The target is a minimum direct gap of 2.750 eV, within 0.200 eV. There are 12 crystals that contain silicon to choose from. Each is calculated in turn with LDA in SIESTA. Before these calculations, the structures had been relaxed with HSE06. The candidates and their known mean atomic masses are listed below.

| candidate | mean atomic mass (u) |
|---|---|
| BaSiF6 (R-3m) | 35 |
| HfSi5N8 (I-4) | 31 |
| Si3Sn3N8 (C2) | 39 |
| Si2Bi2O7 (Fd-3m) | 53 |
| SiSn (P-3m1) | 73 |
| CdCu2SiTe4 (I-42m) | 97 |
| SiC (P6_3mc) | 20 |
| SrCu2SiS4 (I-42m) | 46 |
| MgSiO3 (R-3) | 20 |
| SiGe5N8 (Pm) | 36 |
| Si3N4 (P31c) | 20 |
| MgSiO3 (Cmcm) | 20 |

We choose candidates using a trend in earlier results for crystals that contain silicon. In these, the minimum direct gap is mostly smaller when the mean atomic mass is higher.

1. SiSn is the first candidate. It gives 0.183 eV.
2. The result is below the target. The next choice is Si3Sn3N8, with a lower mean atomic mass of 39 u. It gives 1.668 eV.
3. This is under the target. Next is SiC, with a lower mean atomic mass of 20 u. The result is 3.324 eV.
4. By a linear estimate, the target needs a mean atomic mass of about 27 u. Among the remaining crystals, HfSi5N8 is closest at 31 u. Its result is 3.372 eV.
5. The result for HfSi5N8 went the wrong way. The mean atomic mass is clearly not the only factor. The search goes on. Since the value is too high, we move to a higher mean atomic mass. The candidate is SiGe5N8 (36 u), which gives 2.685 eV.

The result is close enough to the target of 2.750 eV. This crystal is the answer, found after five runs.